### Finding the share of As replaced by P at which CoNiAs2 (Pmma) reaches a target mean nearest-neighbour distance

To find the share of As replaced by P that brings the mean nearest-neighbour distance of CoNiAs2 (Pmma) to 2.34 Å (tolerance 0.01 Å), we ran a series of PBE calculations in VASP 6.6.1. Only the settings 0, 25, 50, 75 and 100 % are accessible in the present set of runs.

The first run, at 100 %, gives 2.30 Å. 75 % was tried next, because the first run, made at the end of the range of settings, gave a value that was too low and left candidates on one side only. It gave 2.31 Å. Linear estimation from the last two results places the target near 0 %, so we ran 0 %, which yields 2.42 Å. A straight line through the last two runs reaches the target at about 55 %. The nearest available setting, 50 %, gives 2.34 Å. Since this result is within the tolerance, no further runs were needed. In total, the search took four runs.